The aim is a mean nearest-neighbour distance of 2.4836 Å for Ta2NbCo8Mo (P3m1), with a tolerance of 0.0005 Å. The required biaxial strain in the (0001) plane is located by a series of PBE calculations in VASP. The settings considered here are restricted to 0, +0.8, +1.6 and +2.4 %.

At 0 %, a value of 2.4769 Å is obtained. It is known that stretching a crystal usually moves its atoms apart. With the current value too low, the calculation was therefore repeated at +0.8 %, which yielded 2.4833 Å. With this value, the target of 2.4836 Å is met within the tolerance, so the search was ended after two runs.